Of 16 crystals that contain phosphorus, the one whose Debye temperature equals 377.51 K to within 20.00 K is to be identified. Calculations are done singly, with PBEsol using VASP 6.6.1. From previous calculations, the following values of the mean nearest-neighbour distance are known for the candidates.

\begin{tabular}{lrr}
\hline
candidate & structure & mean nearest-neighbour distance (Å) \\
\hline
In4BiP3 & P-43m & 2.61 \\
Al6SbAs3P2 & P31m & 2.43 \\
AlIn5As3P3 & P3m1 & 2.54 \\
In5As4P & Imm2 & 2.60 \\
Cd2AsP3 & C2 & 2.35 \\
Al4Sb2AsP & Pmm2 & 2.49 \\
Ba2SbPO6 & Fm-3m & 2.03 \\
Al2B2PN3 & Pm & 1.69 \\
Al4As3P & P-43m & 2.42 \\
B3AsPN & P3m1 & 1.79 \\
KNa2P & Heusler & 3.10 \\
Al2AsP & P-4m2 & 2.40 \\
Al3As2P & Imm2 & 2.40 \\
AlGa3SbP3 & R3m & 2.41 \\
Al3GaAs2P2 & Pm & 2.39 \\
KPTeH2O3 & Cm & 1.57 \\
\hline
\end{tabular}

For crystals that contain phosphorus, previous results indicate that the Debye temperature is mostly lower when the mean nearest-neighbour distance is larger. This is used to order the candidates. Starting with KNa2P, the result was 312.47 K. As the value is too low, the search moved to a smaller mean nearest-neighbour distance, choosing In5As4P (2.60 Å). The calculation gave 247.15 K. For In5As4P, the result moved in the wrong direction. This shows that the mean nearest-neighbour distance is not all that matters. The search continues with the remaining candidates. As the value is too low, the search moved to a smaller mean nearest-neighbour distance, choosing Al3GaAs2P2 (2.39 Å). The calculation gave 421.31 K. Drawing a straight line through the previous two results pointed to a mean nearest-neighbour distance of about 2.44 Å. Among those left, Al6SbAs3P2 (2.43 Å) was closest. Its result was 386.76 K. The result matches the target of 377.51 K, so this is the crystal that was looked for. The search took four runs.